### Setting the band gap of MgZnO2 (I-42d) by biaxial strain in the (001) plane

The band gap of MgZnO2 (I-42d) depends on the biaxial strain in the (001) plane. Target: 1.981 eV, tolerance 0.006 eV. Each run is a PBEsol calculation in VASP. The calculations cover -0.75, 0, +0.75 and +1.5 %. No other settings are available.

At 0 %, the first calculation gives 1.934 eV. Below target. We try +1.5 % to learn which way to move. It gives 1.858 eV. A straight line through the last two runs reaches the target at about -0.93 %. The nearest available setting is -0.75 %. It gives 1.977 eV. The target was 1.981 eV. This result is within the tolerance, so the search stops.